Which of 11 crystals that contain magnesium reaches a band gap of 3.2 eV, within 0.2 eV? r2SCAN+rVV10 calculations in VASP test one candidate at a time. The structures were relaxed beforehand with PBE, a different method.

Already known for all candidates is the mean atomic mass:

| candidate | structure | mean atomic mass (u) |
|---|---|---|
| MgGeO3 | R-3 | 29.0 |
| Mg2SiSnN4 | I-4 | 31.4 |
| MgSnO3 | R-3 | 38.2 |
| MgS | rock salt | 28.2 |
| Mg3ScAg4 | P4/mmm | 68.7 |
| Ba3Mg2Hf3As10 | Amm2 | 97.0 |
| MgSiO3 | R-3 | 20.1 |
| MgPb | C2/m | 115.8 |
| MgZnO2 | Cm | 30.4 |
| KMgSb | P4/nmm | 61.7 |
| BaNa2MgN2O8 | P-3 | 26.0 |

For crystals that contain magnesium, earlier results suggest that the band gap is mostly smaller where the mean atomic mass is higher, so the choice follows the mean atomic mass.

KMgSb comes first. Its band gap is 1.7 eV. The result is too low. Next comes MgSnO3, whose mean atomic mass is lower (38.2 u). It gives 3.2 eV. The result meets the target of 3.2 eV, which ends the search with this crystal.